Our target is a uniaxial stress of 4.5 GPa for GaAlN2 (P4/mmm), within 0.5 GPa, and the setting to vary is the strain along [110] under uniaxial stress. Each run is a revPBE+D3(BJ) calculation in CP2K 2026.2. Any answer has to come from a short list, since runs are available at -1.5, -0.75, +0.75 and +1.5 % and nowhere in between.

The opening run is made at -0.75 % and returns -2.6 GPa. So far the value is too low. Since more stretching needs more tensile stress, the next setting to try is +1.5 %, which gives 4.6 GPa. That is within the tolerance, so the search stops here. Exactly 4.5 GPa would come at roughly +1.469 %, to judge by interpolating between the runs.